Goal: find the thickness of a film with (110) faces at which MgO (rock salt) has a band gap of 3.67 eV within 0.02 eV, using HSE06@PBE calculations in GPAW 26.7.0. Prior to these calculations, PBEsol was used to relax the structures. Sampling is restricted to 4.5, 7.4, 10.4 and 13.4 Å, with nothing in between.

At 13.4 Å, the first run gives 3.73 eV. Too high: that was the outcome of the first run, made at the end of the available range. With the search now confined to one side, 10.4 Å is tried next and gives 3.68 eV. The target of 3.67 eV is met within the tolerance, and the search is complete after two runs.